Matching a set cohesive energy: survey of crystals with the rock-salt structure

Which of 10 crystals with the rock-salt structure has a cohesive energy of 5.164 eV/atom, within 0.100 eV/atom? Candidates are calculated one by one, using r2SCAN in VASP 6.6.1. Before these calculations, all structures had been relaxed using AFQMC. Known values of mean atomic mass for the candidates are as follows.

| candidate | mean atomic mass (u) |
|---|---|
| SrO | 51.81 |
| CdS | 72.23 |
| BaO | 76.66 |
| CaO | 28.04 |
| BeO | 12.51 |
| PbTe | 167.40 |
| MgSe | 51.64 |
| MgTe | 75.95 |
| MgS | 28.18 |
| MgO | 20.15 |

Earlier results for crystals with the rock-salt structure show that those with a higher mean atomic mass mostly have a lower cohesive energy. This guides the choice of candidates. First candidate: MgTe, giving a cohesive energy of 2.989 eV/atom. Next comes MgO, chosen for its lower mean atomic mass of 20.15 u because the last result was too low, and it yields 5.245 eV/atom. The result lies within tolerance of the target of 5.164 eV/atom, so the search closes with this crystal.